### Selection of crystals of three elements by minimum direct gap

Among 14 crystals of three elements, one is sought whose minimum direct gap equals 3.6 eV, to within 0.2 eV. Candidates are calculated one after another with r2SCAN, using the unnamed plane-wave code. For each candidate the mean nearest-neighbour distance is known from prior calculations, as set out below.

| candidate | mean nearest-neighbour distance (Å) |
|---|---|
| Si3SnO8 (P1) | 1.6417 |
| LuInO3 (R-3c) | 2.0643 |
| Ga3AlN4 (Pm) | 1.9165 |
| CaSnO3 (cubic perovskite) | 2.1746 |
| ScAlO3 (R-3) | 1.9182 |
| Ga2In3P5 (Imm2) | 2.4242 |
| BaNiF6 (R-3m) | 1.9042 |
| ZrTiO4 (Cmmm) | 1.9894 |
| TaNbO5 (I4mm) | 1.9045 |
| Al5Sb2As3 (Imm2) | 2.4989 |
| Ba2MgAs2 (Cmc2_1) | 2.9343 |
| AlGa3Sb4 (P3m1) | 2.6572 |
| Rb3NbO8 (I-42m) | 1.8621 |
| Si5GeSn2 (Cmm2) | 2.4469 |

Among crystals of three elements, previous calculations indicate that a larger mean nearest-neighbour distance generally accompanies a smaller minimum direct gap. The search is directed accordingly. For TaNbO5, the first candidate, the minimum direct gap is found to be 1.8 eV. The value lies below the target. The next candidate is therefore Si3SnO8, with a smaller mean nearest-neighbour distance of 1.6417 Å, and its calculation yields 4.5 eV. Joining the last two results by a straight line indicates a mean nearest-neighbour distance of roughly 1.7293 Å for the target. The nearest remaining candidate is Rb3NbO8 (1.8621 Å), which gives 3.5 eV. This crystal thus satisfies the condition of the search, which ends here.